Which of 11 crystals of space group R3 has a band gap of 3.206 eV, within 0.100 eV? The band gap is calculated with LDA in PySCF, one candidate at a time. The atomic positions and cell shapes come from a prior relaxation at the PBEsol level.

For each candidate, the mean atomic mass is available in advance, as shown here.

| candidate | mean atomic mass (u) |
|---|---|
| Au6AsPS6 | 105.72 |
| Al5BN6 | 19.15 |
| YAlGa2O6 | 35.13 |
| Al2GaInO6 | 33.45 |
| AlGa2InO6 | 37.72 |
| Ge3Sn3N8 | 49.01 |
| InAu4Sb | 170.74 |
| InAu4Bi | 185.28 |
| Zr3Ge3N8 | 43.12 |
| ScAlGa2O6 | 30.74 |
| InAu4Sn | 170.23 |

For crystals of space group R3, earlier work suggests a general tendency: where the mean atomic mass is higher, the band gap is mostly smaller. The search makes use of this.

Calculated first, InAu4Sb has a band gap of 0.000 eV.

Too low, then. Moving to a lower mean atomic mass leads to AlGa2InO6 (37.72 u), for which the calculation returns 2.522 eV.

Since the value is too low, the next candidate should have a lower mean atomic mass. Al5BN6, with 19.15 u, gives 4.567 eV.

Linear estimation gives a mean atomic mass of about 31.51 u for the target. Among the candidates left, ScAlGa2O6 lies nearest at 30.74 u, and its result is 3.593 eV.

The target should lie near a mean atomic mass of 35.35 u, by a straight line through the last two results. YAlGa2O6 has 35.13 u, the nearest value left. The calculation gives 3.143 eV.

This crystal fulfils the requirement, and no further candidates need to be examined.